# Using the strain along [0001] under uniaxial stress to reach a target uniaxial stress for NbC (WC type)

Using r2SCAN in GPAW, we will search for the strain along [0001] under uniaxial stress at which the uniaxial stress of NbC (WC type) comes to −5.28 GPa, allowing a deviation of 1.00 GPa. Keep in mind that runs can only be done at the following settings: -1.6, -0.8, +0.8 and +1.6 %.

To begin, a run at +0.8 % yields 4.77 GPa. So far the value is too high. Since more stretching needs more tensile stress, the next setting should lie on the side this points to, so we try −0.8 %. It gives −5.22 GPa. We are now within the tolerance, which ends the search after two runs.